The target is a band gap of 1.038 eV, within 0.050 eV. The candidates are 16 crystals that contain mercury. One candidate at a time is calculated with B3LYP in VASP. The structures used here come from an earlier relaxation with PBEsol.

The candidates and their known mean atomic masses are listed below.

| candidate | structure | mean atomic mass (u) |
|---|---|---|
| Zn2Hg2Te2SeS | P3m1 | 112.27 |
| Cd2HgTe2Se | I-4m2 | 126.60 |
| Cd3Hg2Te4S | Cm | 128.09 |
| ZnHg2Te3 | P3m1 | 141.56 |
| Mg2ZnHgTe3Se | Pm | 97.04 |
| MgHgTeSe | R3m | 107.87 |
| BeHg2Te3 | P3m1 | 132.17 |
| Hg4TeSeS2 | P-4m2 | 134.13 |
| CdHg2Te2Se | P3m1 | 141.29 |
| Mg2Hg2Te3Se | Pm | 113.95 |
| ZnCd3HgTe5 | P1 | 124.12 |
| GaAgHg2S4 | Pmn2_1 | 88.38 |
| Na2HgO2 | I4/mmm | 55.71 |
| MgHg2Te3 | P3m1 | 134.71 |
| Hg3Te2Se | I-4m2 | 155.99 |
| ZnHgTeSe | R3m | 118.14 |

Among crystals that contain mercury, a higher mean atomic mass mostly goes with a smaller band gap. This rule comes from earlier results. It is used to pick the next candidate.

The calculation for Na2HgO2 comes first. Its band gap is 3.382 eV.

This is above the target. The next candidate should have a higher mean atomic mass. The choice is Cd3Hg2Te4S (128.09 u), which gives 0.957 eV.

If the last two results are joined by a straight line, the target corresponds to a mean atomic mass of roughly 125.67 u. Among those not yet calculated, Cd2HgTe2Se (126.60 u) is nearest, and the result is 1.040 eV.

This result meets the target of 1.038 eV. The search ends with this crystal.